The task is to find a crystal with a band gap of 0.57 eV among 9 crystals that contain lead. A result within 0.09 eV counts. We run PBEsol in VASP 6.6.1, one candidate at a time. A note on structures. These were relaxed with PBE before the calculations here. Below is the known mean atomic mass of each candidate.

```
candidate,structure,mean atomic mass (u)
LiBe2GePb,P4/nmm,61.0
Au4PbBi,F-43m,200.7
HfAl2PbO6,Imm2,53.6
PbAs2S4,Pnma,69.3
SnPbO2,R3m,89.5
PbZrO3,P4mm,69.3
TiSiPb2O6,P4/mmm,58.6
Pb2SeS,R-3m,131.4
ZrSnPb2O6,Amm2,72.0
```

Among crystals that contain lead, a higher mean atomic mass mostly goes with a smaller band gap. This guides our choice.

1. The first candidate is PbZrO3. Its band gap comes out at 2.11 eV.
2. Too high, so the next pick has a higher mean atomic mass. That is SnPbO2, at 89.5 u, and it comes out at 1.07 eV.
3. Since the value exceeds the target, the next candidate should have a higher mean atomic mass. This is Pb2SeS, at 131.4 u, which yields 0.35 eV.

After three runs, the search stops here. The results so far and the search rule point to a mean atomic mass between 89.5 u and 131.4 u. None of the untried candidates has a value in that range. The closest result was that of Pb2SeS, at 0.35 eV.